The target is a density of 10.457 g/cm³ for PrRu3B2 (P6/mmm), within 0.020 g/cm³. The setting to vary is the biaxial strain in the (0001) plane. Each run uses PBEsol in VASP 6.6.1. The choice of setting is limited to -3, -2, -1 and 0 %.

The first run is at 0 %. It gives 10.084 g/cm³. So far the value is too low. Since stretching a crystal usually lowers its density, we move to -1 %. The result is 10.212 g/cm³.

From the last two runs, a straight line puts the target at about -2.9 %. The nearest setting is -3 %. There we get 10.449 g/cm³. The run at -3 % gives 10.449 g/cm³, which meets the target of 10.457 g/cm³.